Which pressure brings the lattice parameter a of NaCNO (R3m) to 3.25 Å? We accept results within 0.02 Å. Each run is done with VASP 6.6.1 at the PBEsol level. The list of possible settings is fixed: 0, 2, 4 and 8 GPa. Runs at other settings are not possible.

The first run, at 2 GPa, gives 3.49 Å. So far the result is too high. From physics, pressure usually shortens the lattice parameters. The next setting is chosen on the side this points to. 4 GPa gives 3.40 Å. From a linear estimate, the target lies at about 7.3 GPa. We pick 8 GPa, the nearest available setting, and get 3.26 Å. That is within the tolerance of the target. The search ends here.